### Finding the share of O replaced by N that gives MgO (wurtzite) a wanted distance to the site's neighbours

We want to find the share of O replaced by N at which MgO (wurtzite) attains a distance to the site's neighbours of 2.0678 Å, to within 0.0005 Å. This is done with a series of calculations using PBE in the unnamed code. The settings available for the runs are limited to 0, 2.78, 4.17 and 6.25 %.

A first calculation at 0 % returns 1.9959 Å. An extreme setting was used for the first run, and the value it produced is too low. This leaves settings on one side only, and the natural next step is 2.78 %. That run gives 2.0640 Å. The previous step moved toward the target without reaching it. We therefore continue to 4.17 %, where the result is 2.0675 Å. That is within the tolerance around the target of 2.0678 Å, which brings the search to an end.

All of the calculations mentioned above appear in the table below, listed in the order in which they were run.

```
share replaced (%)  mean distance to neighbours (Å)
0                                            1.9959
2.78                                         2.0640
4.17                                         2.0675
```